Candidates from a set of 11 crystals of space group R3m that contain nitrogen are calculated one at a time with PBE in Quantum ESPRESSO, until one shows a Fermi velocity of 2.620 ×10⁵ m/s within 0.200 ×10⁵ m/s.

The table below lists the mean nearest-neighbour distance of each candidate from earlier calculations.

```
candidate  mean nearest-neighbour distance (Å)
ZrHfCN                                   2.302
ZrNbCN                                   2.253
HfNbCN                                   2.247
AlAuN2                                   1.967
ZrTaCN                                   2.239
NbMoCN                                   2.144
TiCrCN                                   2.070
TiNbCN                                   2.165
Ga2SbN                                   2.174
LiMoN2                                   2.092
CrMoCN                                   2.045
```

We rely on earlier results for crystals of space group R3m that contain nitrogen, in which a larger mean nearest-neighbour distance mostly accompanies a higher Fermi velocity, to select among the candidates.

The search begins with ZrHfCN, which yields 8.381 ×10⁵ m/s. Being above the target, this points to a crystal with a smaller mean nearest-neighbour distance, and AlAuN2, at 1.967 Å, yields 2.796 ×10⁵ m/s. With this result, the search finds the crystal that matches the target of 2.620 ×10⁵ m/s.